**Screening point defects in crystals that contain nitrogen by substitution energy**

Which of 15 point defects in crystals that contain nitrogen has a substitution energy of -1.03 eV, within 0.20 eV? To find out, I calculated the substitution energy with MACE-MPA-0 in MACE 0.3.16 for one candidate after another.

Earlier calculations give the change in volume per atom for all candidates. I list them below.

\begin{tabular}{lrrr}
\hline
candidate & crystal structure & defect & change in volume (\%) \\
\hline
SiGeN2O & P2\_1 & Al-doped, cell of 30 atoms & 1.071 \\
Zr2CN & R-3m & S-doped, cell of 28 atoms & 2.840 \\
Sc3InN4 & I4/mmm & Sn-doped, cell of 32 atoms & -0.407 \\
CrWMo2N4 & P-3m1 & In-doped, cell of 32 atoms & 2.582 \\
InBSbN & R3m & S-doped, cell of 28 atoms & 3.434 \\
ZrTaCN & P4/mmm & S-doped, cell of 32 atoms & 2.486 \\
Si3Ge3N8 & Pm & O-doped, cell of 28 atoms & 0.487 \\
GaN & wurtzite & Be-doped, cell of 36 atoms & -1.907 \\
YScN2 & P4/mmm & O-doped, cell of 32 atoms & -0.280 \\
AlGa4N5 & R3m & Si-doped, cell of 40 atoms & -0.866 \\
Ga2CuSiN4 & P-6m2 & Sb-doped, cell of 32 atoms & 3.837 \\
Ti2InN & P6\_3/mmc & O-doped, cell of 32 atoms & 0.104 \\
ZrHf3C2N2 & P4mm & P-doped, cell of 32 atoms & 2.197 \\
Sc3Ga2InN6 & P3m1 & S-doped, cell of 48 atoms & 2.424 \\
TaNbN2 & Pmm2 & C-doped, cell of 24 atoms & 0.499 \\
\hline
\end{tabular}

Earlier results show that, among point defects in crystals that contain nitrogen, a larger change in volume per atom mostly goes with a higher substitution energy. This guided which candidate I tried next.

I calculated Sb-doped Ga2CuSiN4 first. The result was 3.36 eV. The value lies above the target, so I went on to O-doped YScN2, whose change in volume per atom is smaller (-0.280 %). It gave -3.44 eV. The last two results place the target at a change in volume per atom of about 1.179 % on a straight line. Nearest among the remaining crystals is Al-doped SiGeN2O (1.071 %), which gave 0.27 eV. Following a straight line through the last two results leads to a change in volume per atom of about 0.598 %. I ran C-doped TaNbN2, the nearest remaining candidate at 0.499 %, and obtained 2.00 eV. The result for C-doped TaNbN2 moved away from the target, against the rule of thumb, so the change in volume per atom is not all that counts here. I carried on with the search regardless. Since the result was too high, the next candidate needed a smaller change in volume per atom. I chose O-doped Ti2InN, with 0.104 %, and got -0.93 eV. That matches the target of -1.03 eV within the tolerance, which makes this crystal the one sought. The search took five runs.